I looked for a crystal among 11 crystals that contain titanium with a density of states near the Fermi level of 1.064 states/eV per atom, give or take 0.030 states/eV per atom. Each candidate was calculated in turn with mBEEF in VASP. I collected the mean nearest-neighbour distance of the candidates from earlier calculations in this table:

```
candidate   structure  mean nearest-neighbour distance (Å)
Ti2VC3          P-3m1                                2.118
HfTi5Si4         P4/m                                2.513
HfTi5Ga4         P4/m                                2.610
Ti2Ta3         I4/mmm                                2.785
TiNbWC3          P3m1                                2.173
TiTaN          P4/nmm                                2.090
TiNbSi          P-62m                                2.567
Zr2HfTiN2        Amm2                                2.172
TiRh           P4/mmm                                2.681
TiAl3      Cu3Au type                                2.790
TiS         NiAs type                                2.473
```

I chose the next candidate using a trend from earlier results for crystals that contain titanium: where the mean nearest-neighbour distance is larger, the density of states near the Fermi level is mostly higher as well.

First candidate: TiNbWC3, with 0.353 states/eV per atom. Below the target, so I went to a larger mean nearest-neighbour distance. TiNbSi (2.567 Å) gives 0.709 states/eV per atom. To bring the value up I chose Ti2Ta3, with a larger mean nearest-neighbour distance (2.785 Å). It gives 1.804 states/eV per atom. Linear estimate: mean nearest-neighbour distance of about 2.638 Å. Nearest candidate left: HfTi5Ga4 (2.610 Å), result 1.053 states/eV per atom. This is the crystal I was looking for, so the search ends here.